Finding the pressure at which NiSi2 (fluorite) reaches a target density

To answer at which pressure the density of NiSi2 (fluorite) reaches 5.284 g/cm³ within 0.020 g/cm³, runs with r2SCAN in VASP are carried out. Only the settings 0, 4, 8, 12 and 16 GPa were available for the runs.

The first run, at 0 GPa, gives 4.887 g/cm³.

It is known that pressure raises the density. With the present value too low, the next run therefore uses 4 GPa, which yields 5.003 g/cm³.

Linear estimation from the last two runs gives about 13.7 GPa. Of the available settings, 12 GPa lies nearest, and it yields 5.207 g/cm³.

The last two runs, joined by a straight line, place the target at about 15.0 GPa. At 16 GPa, the nearest setting to that, the result is 5.298 g/cm³.

The tolerance is satisfied at this point, which concludes the search.